Here's a search for the biaxial strain in the (10-10) plane at which MgZnO2 (R3m) has a mean nearest-neighbour distance of 1.979 Å (tolerance 0.001 Å). All runs are rigid-ion Morse, done in LAMMPS. The calculations can only be done at -2, -1, 0, +1 and +2 %. Any answer has to come from that set.

The first setting tried is 0 %, which gives 1.968 Å. As the value is too low and stretching a crystal usually moves its atoms apart, the search shifts to +1 %. That run gave 1.973 Å.

A straight line through the last two runs hits the target at about +2.2 %. The nearest setting available is +2 %, which gives 1.979 Å. That sits within the tolerance of the target, so no further runs are needed. Total: three runs.